We want to know the thickness of a film with (11-20) faces for which the mean nearest-neighbour distance of Ti2O (CdI2 type) comes to 2.0464 Å within 0.0030 Å. Calculations with PBE, carried out in SIESTA, will tell us. Only 4.5, 6, 7.4 and 8.9 Å are available as settings for the runs, and any answer must be chosen from among them.

The first calculation, at 6 Å, yields 2.0377 Å. That is below the target, but one point is not enough to know in which direction to move. A second run at 7.4 Å gives 2.0454 Å. Since the value now falls within the tolerance, no further runs are needed, and the search finishes after two runs.